Target formation energy among crystals of space group P1

The 12 crystals of space group P1 are searched for a formation energy of -3.2351 eV/atom, within 0.1000 eV/atom, by calculating one candidate at a time with PBEsol in VASP 6.6.1. Earlier calculations provide the volume per atom of every candidate, listed below.

```
candidate,volume per atom (Å³)
MgZnCd2Te3S,29.6
Na2Ga2Si3GeO12,10.8
Ta4Nb2CN2,13.3
Si4Ge4Sn3Pb,25.6
ZnBePb2As4,24.7
ScAlGa2O6,10.8
Si2SnS2O4,17.9
Hf2TiNbO8,10.7
AlGaIn2N4,13.1
Ga6In2SbAsP6,22.6
BaSr3Sn4O8,17.6
YAl2Ga2InN6,12.5
```

In earlier results for crystals of space group P1, the formation energy is mostly higher where the volume per atom is larger. Candidates are chosen accordingly.

1. For Na2Ga2Si3GeO12, the first candidate, the formation energy is -2.3770 eV/atom.
2. Too high. Next is Hf2TiNbO8, whose volume per atom is smaller at 10.7 Å³, giving -3.2742 eV/atom.

The target of -3.2351 eV/atom is met by Hf2TiNbO8, with -3.2742 eV/atom, after two runs.